## A survey of crystals of space group P4/mmm for a chosen transverse speed of sound

The aim is to identify one of 13 crystals of space group P4/mmm with a transverse speed of sound of 2.54 km/s, accurate to 0.08 km/s, and MACE-MPA-0 calculations in MACE are carried out candidate by candidate.

Previous calculations have established the volume per atom for each candidate, and the table that follows gathers these results.

```
candidate,volume per atom (Å³)
SrTi2SnO6,12.3
MgHfAl2O6,9.7
Sc2CoSn,19.0
TaAl5CuW,14.8
SrAsNO2,11.9
NaCuO,15.0
Zr2CN,12.6
BaTiAl2O6,10.7
Ba2CaSn3O9,14.2
NbAlPb2O6,12.8
CoPdSn4,21.8
Sr3Ru2SnO9,13.1
HfAlCo2,13.6
```

Earlier results for crystals of space group P4/mmm point to a common trend: where the volume per atom is larger, the transverse speed of sound is mostly lower. This relation guided the choice of candidates. The first candidate is MgHfAl2O6, whose transverse speed of sound comes out as 4.44 km/s. The value lies above the target, which points to a candidate whose volume per atom is larger. For NaCuO, with 15.0 Å³, the result is 3.02 km/s. As the result exceeds the target, the search turns to a crystal with a larger volume per atom, namely Sc2CoSn (19.0 Å³), and obtains 2.52 km/s. This crystal is therefore the one that was sought, and the search ended there.